From 10 crystals of two elements, a crystal with a longitudinal speed of sound of 7.5 km/s, within 0.2 km/s, was sought. Each candidate was calculated individually with PBE+D3 in SIESTA 5.4.2.

The following table gives the mean atomic mass of each candidate, which was available beforehand.

| candidate | structure | mean atomic mass (u) |
|---|---|---|
| CdTe | wurtzite | 120 |
| CdSe | wurtzite | 96 |
| GaN | wurtzite | 42 |
| CdTe | zinc blende | 120 |
| AlSb | zinc blende | 74 |
| GaSb | zinc blende | 96 |
| CdS | wurtzite | 72 |
| AlN | wurtzite | 20 |
| InAs | zinc blende | 95 |
| InSb | zinc blende | 118 |

Earlier results for crystals of two elements showed that those with a higher mean atomic mass mostly had a lower longitudinal speed of sound. This guided the choice of candidates. Starting with CdTe (zinc blende), we obtained 2.9 km/s. The next candidate, CdS, was chosen for its lower mean atomic mass of 72 u, because the previous value was too low. It gave 4.1 km/s. The value was below the target. A crystal with a lower mean atomic mass, AlN at 20 u, was calculated next and yielded 10.5 km/s. A linear estimate from the two most recent results put the target near a mean atomic mass of 44 u. The closest remaining candidate was GaN, with 42 u, which yielded 7.4 km/s. This matched the target of 7.5 km/s within the tolerance, so this crystal was the one being looked for.